## Finding the biaxial strain in the (0001) plane that gives WMoSe2S2 (P-6m2) a chosen density

At which biaxial strain in the (0001) plane does the density of WMoSe2S2 (P-6m2) come to 7.83 g/cm³, within 0.04 g/cm³? We answer this with PBE+D3(BJ) calculations in GPAW 26.7.0. We can run the calculation at -3, -1.5, 0, +1.5 and +3 %, and at no other setting.

The search begins at −3 %. This gives 7.90 g/cm³. The value so far is too high. We know that stretching a crystal usually lowers its density. The next setting is therefore 0 %. It gives 7.52 g/cm³. Between −3 % and 0 %, the value passes the target. So we run at −1.5 %. This gives 7.71 g/cm³. The target 7.83 g/cm³ lies between the results for −3 % and −1.5 %. No setting exists between these two. Neither result is within the tolerance. The best available is −3 %, giving 7.90 g/cm³. A line through both results meets the target at roughly −2.4 %.